The task is to find the biaxial strain in the (0001) plane at which the mean nearest-neighbour distance of WMoTe2Se2 (P-6m2) reaches 2.636 Å, within 0.001 Å. We answer this with MACE-MPA-0+D3(BJ) calculations in MACE. Only the settings -0.5, 0, +0.5 and +1 % can be used for runs.

We start at +0.5 % and obtain 2.638 Å.

So far the result is too high, and stretching a crystal usually moves its atoms apart. The search therefore moves to 0 %, on the side that corrects this, and obtains 2.635 Å. With that, the target is reached within the tolerance and the workflow stops.